Search among 11 crystals that contain phosphorus for a minimum direct gap of 0.431 eV, within 0.050 eV. Each minimum direct gap is calculated separately, with r2SCAN in VASP.

Earlier calculations give the volume per atom of each candidate:

```
candidate          volume per atom (Å³)
Sr2ZnP2 (I4/mmm)                  29.69
In4SbAsP2 (P-42m)                 28.64
Ga2InSbP2 (I-4m2)                 24.77
Li3PO4 (I-42m)                     9.49
Ga3As2P (Imm2)                    21.87
In8As5P3 (P2)                     27.42
GaIn2AsP2 (I-4m2)                 24.66
GaBPN (P3m1)                      11.81
RhPSe (P2_13)                     16.47
GaBSbP (P3m1)                     19.23
Ga4As3P (R3m)                     22.09
```

In crystals that contain phosphorus, the minimum direct gap is mostly smaller where the volume per atom is larger. Earlier results show this, and we use it to choose. For RhPSe, the first candidate, the calculation gives 1.689 eV. The result is above the target. So the next pick is Ga3As2P, with a larger volume per atom of 21.87 Å³. It gives 1.363 eV. Since the result is too high, the next candidate has a larger volume per atom. This is Ga2InSbP2, with 24.77 Å³. Its result: 0.443 eV. This crystal matches the target 0.431 eV. The search stops after three runs.